## Strain along [001] under uniaxial stress and the volume per atom of TiO2 (Fd-3m): locating a target value

The task is to find the strain along [001] under uniaxial stress at which TiO2 (Fd-3m) has a volume per atom of 24.727 Å³. A deviation of 0.004 Å³ is allowed. Each run is a calculation with PBE, done in CP2K 2026.2. The allowed settings are -2.4, -1.6, -0.8 and 0 %. We cannot run a calculation at any other setting.

The first setting is 0 %. The value there is 24.754 Å³. We have a value that is too high. It is known that stretching a crystal usually gives it more volume. This points to −0.8 % as the next setting. That run gives 24.727 Å³. That is within the tolerance, and no further run is needed.